### Finding the biaxial strain in the (0001) plane at which WMoS4 (P-6m2) reaches a chosen band gap

For WMoS4 (P-6m2), we look for the biaxial strain in the (0001) plane that brings the band gap to 0.529 eV, allowing a tolerance of 0.020 eV. Each run is a calculation with TPSS in Quantum ESPRESSO 7.5. The structures used here were not relaxed with the same method. They had been relaxed earlier with PBE+D3(BJ). The calculations are limited to a fixed set of settings, namely -2, -1, 0, +1 and +2 %, and no values in between are available.

At 0 %, the starting point, the result is 0.808 eV. The result lies above the target, and one run alone does not tell us the direction. At +1 % we get 0.726 eV. Since the change went the right way but not far enough, the next run is at +2 %. It gives 0.537 eV. This is within the tolerance, and the search is complete after three runs.

It helps to have the runs side by side, so here they are in the order in which they were performed.

\begin{tabular}{lr}
\hline
strain (\%) & band gap (eV) \\
\hline
0 & 0.808 \\
1 & 0.726 \\
2 & 0.537 \\
\hline
\end{tabular}